Target: lattice parameter a of ScAl4BN6 (P3m1) equal to 3.0845 Å, tolerance 0.0010 Å. Variable: pressure. Method: PBEsol. Program: VASP. Runs are available only at the following settings: 0, 1.5, 3 and 4.5 GPa.

The first run is made at 0 GPa and gives 3.0929 Å. Because pressure usually shortens the lattice parameters, and the value obtained so far is too high, the search moves to 1.5 GPa. This run gives 3.0845 Å. This is within the tolerance, and the search ends.